Target: a mean nearest-neighbour distance of 2.1642 Å for Sc4AlInN6 (C2/m), to within 0.0005 Å. Variable: strain along [010] under uniaxial stress. Calculations: PBEsol, VASP. Calculations are available only at -1, -0.5, 0, +0.5 and +1 %.

The search begins at 0 % with a result of 2.1616 Å. The result is too low. The next setting, +0.5 %, was taken on the side indicated by the fact that stretching a crystal usually moves its atoms apart. It gave 2.1641 Å. This is within the tolerance of the target, and the search ends.